Task: find the biaxial strain in the (0001) plane that gave TiAlGeN (P-6m2) a density of 4.15 g/cm³, to within 0.01 g/cm³. The calculations were done with rev-vdW-DF2 in CP2K 2026.2. Only -3, -2, -1 and 0 % were open to calculation, so the answer had to be chosen from among these values.

We began at 0 % and obtained 4.01 g/cm³.

Given a value that was too low, and given that stretching a crystal usually lowers its density, the search moved to −1 %. The calculation returned 4.08 g/cm³.

A straight line through the last two runs reached the target at about −2.0 %. The nearest available setting was −2 %, which gave 4.15 g/cm³.

This fell within the tolerance, so the search was complete after three runs.

For reference, the runs were tabulated as follows, in the sequence in which they were performed.

```
strain (%),density (g/cm³)
0,4.01
-1,4.08
-2,4.15
```